The elastic constant C12 across crystals of space group R3m: a search for a set value

Which of 11 crystals of space group R3m has an elastic constant C12 of 39.1 GPa, within 2.0 GPa, is determined by calculating the elastic constant C12 of one candidate at a time with PET-MAD-S 1.6 in UPET. Values of mean nearest-neighbour distance for the candidates, as obtained in earlier calculations, are collected below.

```
candidate    mean nearest-neighbour distance (Å)
AlGa4Sb3As2                                 2.54
Si2Ge7Sn                                    2.46
TiVC                                        2.04
Zn3Cd5SeS7                                  2.44
Cd5Te2Se2S                                  2.67
In4Sb2AsP                                   2.66
Hg5Te2Se2S                                  2.68
Si6GeC3                                     1.96
Zn5Te2Se2S                                  2.46
CdPtAs2                                     2.45
Mg2BeCd4Se7                                 2.53
```

Earlier results show that for crystals of space group R3m the elastic constant C12 is mostly lower when the mean nearest-neighbour distance is larger. The choice of candidates follows this trend.

The first candidate is Si6GeC3, with a calculated elastic constant C12 of 52.3 GPa. As the result lies above the target, TiVC is chosen next for its larger mean nearest-neighbour distance of 2.04 Å. It yields 86.4 GPa. For TiVC, the result departs from the target instead of approaching it. This indicates that the mean nearest-neighbour distance does not account for everything. The search continues nonetheless. Since the value exceeds the target, the search moves to a larger mean nearest-neighbour distance and takes Mg2BeCd4Se7 (2.53 Å). Its result is 39.0 GPa. With this result the target of 39.1 GPa is met within the tolerance, and the search among the crystals ends here.